## Finding the biaxial strain in the (001) plane that gives a target maximum zone-centre phonon frequency without LO shift for GaRu (CsCl type)

For GaRu (CsCl type), I searched for the biaxial strain in the (001) plane that gives a maximum zone-centre phonon frequency without LO shift of 216.98 cm⁻¹ within 0.90 cm⁻¹, using PBEsol in VASP 6.6.1. There are no runs outside -1.5, -0.75, 0, +0.75 and +1.5 %, so intermediate settings cannot be checked.

At +0.75 % the result is 220.19 cm⁻¹. The value is above target. To find the direction, a second run at +1.5 % gives 217.19 cm⁻¹. This meets the target within the tolerance. Total: two runs.